**Sn2TeSe2S (P3m1): finding the pressure that gives a target density**

At which pressure does the density of Sn2TeSe2S (P3m1) come to 6.51 g/cm³, within 0.04 g/cm³? We answered this with PBE+D3(BJ) calculations in VASP. Only 0, 2, 4 and 6 GPa are available as settings for the runs.

Starting at 6 GPa, we obtain 6.70 g/cm³. The current result is too high. Because pressure raises the density, the search moved to 2 GPa, which gave 6.25 g/cm³. The linear estimate is 4.3 GPa. The nearest setting we can use is 4 GPa. It gives 6.49 g/cm³. This lies within the tolerance, which ends the search after three runs.